Selection of a crystal from crystals that contain copper by its bulk modulus

Using MACE-MPA-0 in MACE, we compute the bulk modulus of 9 crystals that contain copper one by one until a candidate reaches 162 GPa within 3 GPa. The following table collects the volume per atom of each candidate as obtained in earlier calculations.

| candidate | volume per atom (Å³) |
|---|---|
| Zn3CuO4 (Pm) | 12.303 |
| Sr2CuTeO6 (Fm-3m) | 13.010 |
| Al4NiCu (C2/m) | 13.907 |
| CoNiCu2 (Pmm2) | 11.409 |
| Zn4CuO5 (Imm2) | 12.363 |
| CeZnCu (Imm2) | 19.775 |
| Al3CoNiCu (Amm2) | 12.500 |
| Cu2ZnSnS4 (I-42m) | 20.410 |
| ErNiCuSi2 (I-4m2) | 15.324 |

The choice of candidates follows a trend seen in earlier results for crystals that contain copper. In these, a larger volume per atom usually comes with a lower bulk modulus.

The first candidate is Zn3CuO4, whose bulk modulus comes out at 125 GPa. To bring the value up, we move to CoNiCu2, which has a smaller volume per atom (11.409 Å³). Its result is 160 GPa. The value matches the target of 162 GPa within the tolerance, so this crystal ends the search after two runs.